Among 11 crystals that contain selenium, the target is a formation energy of −0.495 eV/atom to within 0.010 eV/atom. Calculations use revPBE+D3(BJ) in SIESTA 5.4.2 and treat one candidate at a time.

Earlier calculations already provide the volume per atom for each candidate. These values are:

\begin{tabular}{lr}
\hline
candidate & volume per atom (Å³) \\
\hline
BiSbTe2Se (R3m) & 30.845 \\
CaMgTeSe (R3m) & 25.154 \\
Cd5HgTe2SeS3 (Pm) & 28.474 \\
BeHg4Te4Se (R3m) & 31.217 \\
Cd5HgSe3S3 (Pm) & 26.880 \\
ZnCd2Te2Se (P3m1) & 29.802 \\
In8Te2Se3S3 (P3m1) & 29.014 \\
Ga8Te2Se3S3 (P3m1) & 24.193 \\
MgHg4Te4Se (R3m) & 33.385 \\
Ga3InSe4 (P3m1) & 25.846 \\
Cd5HgTeSe2S3 (Pm) & 27.657 \\
\hline
\end{tabular}

Earlier results show a trend for crystals that contain selenium. Those whose volume per atom is larger mostly have a higher formation energy, and this guides the selection. The first candidate is BiSbTe2Se, with a formation energy of −0.269 eV/atom. That is too high, so a crystal with a smaller volume per atom comes next: In8Te2Se3S3, with a volume per atom of 29.014 Å³. It gives −0.483 eV/atom. The last two results, on a straight line, place the target near a volume per atom of 28.911 Å³. We take Cd5HgTe2SeS3, the closest of the rest at 28.474 Å³, and obtain −0.445 eV/atom. For Cd5HgTe2SeS3, the rule of thumb fails: the result moved away from the target. The volume per atom alone does not settle the matter, so the search goes on. To bring the value down, Cd5HgSe3S3 is chosen for its smaller volume per atom of 26.880 Å³. It yields −0.540 eV/atom. A straight line through the last two results puts the target at a volume per atom of about 27.635 Å³. Of the remaining crystals, Cd5HgTeSe2S3 comes nearest (27.657 Å³) and gives −0.493 eV/atom. This crystal meets the target of −0.495 eV/atom, and the search stops here.